**The lattice parameter a across crystals of space group P31m that contain tellurium and the search for a target value**

Which of 13 crystals of space group P31m that contain tellurium has a lattice parameter a of 7.0066 Å, within 0.0400 Å? The lattice parameter a is calculated for one candidate at a time with PET-OMAD-S in UPET 0.3.1.

The mean atomic mass of each candidate is already known and is listed below.

```
candidate      mean atomic mass (u)
Zn6Te5S                          89
Mg6Te2SeS3                       48
Li2Al3AgTe6                      81
Mg5CdTe6                         83
Zn3Hg3TeSe2S3                    98
ZnCd5Te6                        116
Hg3Pb3TeSe2S3                   134
Zn6TeS5                          57
CdHg5Te6                        157
Cd3Hg3TeSe2S3                   110
Zn5CdTe6                        100
LiAl3Ag2Te6                      89
Cd5HgTe6                        127
```

Among crystals of space group P31m that contain tellurium, a higher mean atomic mass has mostly gone together with a larger lattice parameter a in earlier results, and the choice of candidates is guided by this.

A first calculation for Cd3Hg3TeSe2S3 yields 7.4009 Å.

The value exceeds the target, so we turn to a lower mean atomic mass and calculate Li2Al3AgTe6 (81 u), which yields 6.9714 Å.

This crystal is therefore the one that was sought, and the search ends after two runs.